**The density of FeNi (P4/mmm) as a function of strain along [100] under uniaxial stress, with a search for a target value**

For FeNi (P4/mmm), I want the strain along [100] under uniaxial stress that puts the density at 9.177 g/cm³, within 0.006 g/cm³. The runs use EAM in LAMMPS 22 Jul 2025. I could only run the calculations at -1.5, 0, +1.5 and +3 %.

I start at 0 %, which gives 9.216 g/cm³. The value so far is too high. Since stretching a crystal usually lowers its density, I moved to +3 %, which gave 9.142 g/cm³. Drawing a straight line through the last two results, I expect the target at about +1.6 %. At +1.5 %, the nearest setting, I get 9.177 g/cm³. This falls within the tolerance, so I ended the search.